At what pressure does the volume per atom of Sr2TaBiO6 (Amm2) come to 15.490 Å³, to within 0.060 Å³? I looked for it with PBEsol, run in VASP. Any run would have to use one of 0, 1.5, 3 and 4.5 GPa.

Starting at 0 GPa, I got 16.438 Å³. Right now the value is too high. Since pressure lowers the volume per atom, I moved to 3 GPa. The value there is 15.524 Å³. That result meets the target within the tolerance. No further runs are needed.